### Searching crystals that contain gallium for a target elastic constant C33

Among 11 crystals that contain gallium, we are looking for an elastic constant C33 of 113.76 GPa, within 10.00 GPa, calculating one candidate after another with SevenNet-l3i5 in SevenNet 0.13.0. From previous calculations we know the formation energy for every candidate. Here they are:

<table>
<tr><th>candidate</th><th>formation energy (eV/atom)</th></tr>
<tr><td>Sc4GaN5 (I4/mmm)</td><td>−1.5608</td></tr>
<tr><td>Y2Sc2GaN5 (R3m)</td><td>−1.4161</td></tr>
<tr><td>GaCuF4 (R-3m)</td><td>−1.8922</td></tr>
<tr><td>Al2Ga4As3N3 (P3m1)</td><td>−0.2189</td></tr>
<tr><td>AlGaHg2O4 (P-3m1)</td><td>−1.4603</td></tr>
<tr><td>Ga3In4As7 (R3m)</td><td>−0.2609</td></tr>
<tr><td>Al4GaAs5 (R3m)</td><td>−0.4750</td></tr>
<tr><td>YSc2Ga2N5 (I-4m2)</td><td>−1.0952</td></tr>
<tr><td>GaAlAs2 (P-4m2)</td><td>−0.4280</td></tr>
<tr><td>Ga6InSb5P2 (R3m)</td><td>−0.1439</td></tr>
<tr><td>MgGaInO4 (R3m)</td><td>−2.0067</td></tr>
</table>

Previous calculations on crystals that contain gallium show a pattern: where the formation energy is higher, the elastic constant C33 is mostly lower. This steers our choice.

The search opens with GaAlAs2. Its elastic constant C33 is 89.15 GPa.

Since we fell short, the next candidate is Al4GaAs5, whose formation energy is lower at −0.4750 eV/atom. It comes out at 117.00 GPa.

This is the one we were looking for, found after two runs.